An ionisation energy of 4.2 eV, to within 0.2 eV, is sought among 9 films with (100) faces. Each candidate in turn is calculated with HSE06 in VASP 6.6.1. The structures used had previously been relaxed with r2SCAN.

Values of the band gap for all candidates, obtained in earlier calculations, are collected in the table below.

| candidate | crystal structure | film | band gap (eV) |
|---|---|---|---|
| B3P2N(100) | Imm2 | 6.0 Å | 1.9 |
| ThSeO(100) | P4/nmm | 6.0 Å | 2.9 |
| SrCaTi2O6(100) | I-42m | 5.4 Å | 4.8 |
| AlInP2(100) | Pmn2_1 | 8.0 Å | 2.7 |
| GaIn2Sb3(100) | Imm2 | 4.5 Å | 1.7 |
| WO3(100) | P4/ncc | 13.1 Å | 2.3 |
| Zn2AgBO4(100) | I-42m | 4.7 Å | 2.5 |
| Sr2Ca2BiSbO(100) | I4mm | 9.5 Å | 0.5 |
| ThSiO4(100) | I4_1/amd | 10.7 Å | 5.9 |

In earlier results for films with (100) faces, a higher ionisation energy was mostly found where the band gap was larger. This relation, limited to films with (100) faces, is used to select candidates.

First, B3P2N(100) is calculated, giving an ionisation energy of 6.1 eV. This is too high, so the next candidate has a smaller band gap: Sr2Ca2BiSbO(100), with 0.5 eV. It gives 2.9 eV. The last two results, taken on a straight line, point to a band gap of about 1.1 eV. Of those still untried, GaIn2Sb3(100) (1.7 eV) lies closest, and it gives 5.2 eV. Summary of the unsuccessful search: according to the rule used and the results to date, the required band gap lies between 0.5 eV and 1.7 eV. No candidate left untried falls in that range. Closest value: 5.2 eV, obtained for GaIn2Sb3(100).